Calculations with PBEsol in the unnamed plane-wave code were used to locate the biaxial strain in the (010) plane at which the in-plane stress of MnB (Cmcm) came to −7.37 GPa, within 0.90 GPa. Only the settings -1.6, -0.8, +0.8 and +1.6 % were available for the calculations.

The starting point was −1.6 %, with a result of −8.95 GPa.
The next step followed from the fact that more stretching needs more tensile stress. Given that the value so far was too low, +0.8 % was evaluated and produced 4.31 GPa.
Since the target fell between the values obtained at −1.6 % and +0.8 %, an intermediate run at −0.8 % followed and yielded −4.45 GPa.
No available setting met the target. The target of −7.37 GPa lay between the results for −1.6 % and −0.8 %, which are neighbouring settings, but neither result fell within the tolerance. The closest was −1.6 %, with −8.95 GPa. Linear interpolation between the two results placed the target at about −1.32 %.